# Zr3Mo3Si2 (R32): the biaxial strain in the (0001) plane required for a given density of states near the Fermi level

The question was at which biaxial strain in the (0001) plane the density of states near the Fermi level of Zr3Mo3Si2 (R32) reaches 1.02 states/eV per atom, within 0.01 states/eV per atom. It was answered by calculations with PBEsol in GPAW 26.7.0. Only -2, -1, 0, +1 and +2 % are available as settings for these runs.

A value of 1.10 states/eV per atom was obtained from the first run, at −1 %. Too high a value was obtained, and one run does not show which way to go. A second run at +1 % gave 1.05 states/eV per atom. From a straight line through the last two runs, the target is expected at about +2.2 %. The closest available setting is +2 %, and it gave 1.02 states/eV per atom. The target of 1.02 states/eV per atom is met within the tolerance, so no further runs were needed.